The search looks among 13 crystals of two elements for one with a Young's modulus of 66.4 GPa, within 10.0 GPa. Each candidate is calculated in turn with PBE+D3 in GPAW. Earlier calculations provide the volume per atom of all candidates. They are collected in the table below.

| candidate | structure | volume per atom (Å³) |
|---|---|---|
| CuBr | zinc blende | 22.482 |
| SiC | P6_3mc | 10.452 |
| LiHg | CsCl type | 17.663 |
| CaHg | CsCl type | 26.480 |
| Mg2Sn | antifluorite | 25.413 |
| CdTe | wurtzite | 34.462 |
| GaP | zinc blende | 20.933 |
| InSb | wurtzite | 35.154 |
| LiBr | zinc blende | 24.325 |
| MgO | rock salt | 9.361 |
| GaP | R-3m | 21.031 |
| InN | zinc blende | 15.741 |
| Mg2Ge | antifluorite | 21.232 |

Among crystals of two elements, a larger volume per atom mostly goes with a lower Young's modulus, according to earlier results. The search made use of this.

1. The search starts with SiC. The result is 437.8 GPa.
2. This exceeds the target. CdTe is chosen next, since its volume per atom of 34.462 Å³ is larger. The result is 34.2 GPa.
3. This falls short of the target. CaHg is chosen next, since its volume per atom of 26.480 Å³ is smaller. The result is 58.4 GPa.

This crystal is therefore the one sought.